# Which share of B replaced by Ga gives BP (zinc blende) the wanted density

For BP (zinc blende), the share of B replaced by Ga that gives a density of 3.864 g/cm³, within 0.040 g/cm³, is sought here with PBE in CP2K 2026.2. The accessible settings are limited to 0, 25, 50, 75 and 100 %, and no intermediate values can be run.

A first run at 50 % yields 3.701 g/cm³. Too low so far. With only one run the direction is unknown, so 25 % is tried next and gives 3.384 g/cm³. The last step went the wrong way, so the next run is at 75 %, on the other side. It gives 3.888 g/cm³. Here the result falls within the tolerance, which concludes the search. By interpolation, the setting for exactly 3.864 g/cm³ is about 71.8 %.